The search concerns 11 mercury-doped crystals that contain phosphorus, of which one with a maximum gap near the Fermi level of 1.102 eV (within 0.040 eV) is wanted. Each maximum gap near the Fermi level is calculated separately with PBEsol in Quantum ESPRESSO 7.5.

Earlier calculations give the following values of the change in volume per atom for the candidates.

```
candidate    crystal structure                      defect  change in volume (%)
Al2GaP3                   P3m1  Hg-doped, cell of 24 atoms                 1.440
BPS4                       I-4  Hg-doped, cell of 30 atoms                 5.450
AlGaInP3                  P3m1  Hg-doped, cell of 36 atoms                 0.829
CaAgPO4                   Cmcm  Hg-doped, cell of 28 atoms                 1.879
Al2GaInAs3P               Amm2  Hg-doped, cell of 32 atoms                 1.004
AlInP2                     R3m  Hg-doped, cell of 28 atoms                -0.432
GaAlP2                   P-4m2  Hg-doped, cell of 32 atoms                 1.151
AlBP2                    P-4m2  Hg-doped, cell of 32 atoms                 0.468
AlGaIn2P4                P-4m2  Hg-doped, cell of 32 atoms                 1.059
AlGaIn3P5                  R3m  Hg-doped, cell of 40 atoms                 0.706
AlGa2As2P                I-4m2  Hg-doped, cell of 30 atoms                 1.238
```

It is known from earlier results for mercury-doped crystals that contain phosphorus that the maximum gap near the Fermi level is mostly larger when the change in volume per atom is larger. The search is directed accordingly.

As the first candidate, Hg-doped AlGaIn2P4 is calculated, and its maximum gap near the Fermi level comes out as 0.999 eV.

This is too low, so a crystal with a larger change in volume per atom is taken next: Hg-doped Al2GaP3, with 1.440 %. It gives 1.113 eV.

The target is met by this crystal, so no further candidates are examined.